One candidate at a time, PBEsol runs in GPAW look for a crystal among 10 films with (010) faces that contain arsenic with an electron affinity of 4.79 eV, within 0.05 eV. Before these calculations, the crystal structures had been relaxed with PBE. Earlier calculations already provide the band gaps of the candidates, shown here:

```
candidate        crystal structure    film  band gap (eV)
Al2GaAsP2(010)                Imm2   5.9 Å            0.3
GaIn2Sb2As(010)                 Cm   4.5 Å            1.2
GaIn2SbAs2(010)               Imm2  19.6 Å            0.2
AlIn2As3(010)                   Cc  12.8 Å            0.9
AlGaInAs3(010)                Imm2   6.2 Å            0.3
Ga2InAs3(010)                 Imm2   6.2 Å            0.2
Al2Ga2AsN3(010)                 Cm   8.4 Å            0.9
Al2AsP(010)                     Cm  11.9 Å            1.1
AlGa3AsP3(010)                  Cm   3.9 Å            1.9
AlGa2As2P(010)                Imm2   4.0 Å            1.8
```

Among films with (010) faces that contain arsenic, those whose band gap is larger have mostly shown a smaller electron affinity in earlier results. The search uses this as a guide.

AlGa3AsP3(010) comes first. Its electron affinity is 3.64 eV.

Since the result falls short of the target, the next candidate is chosen with a smaller band gap. This is AlGaInAs3(010), with a band gap of 0.3 eV, and its calculation yields 4.78 eV.

This crystal fits the target, so the search stops here.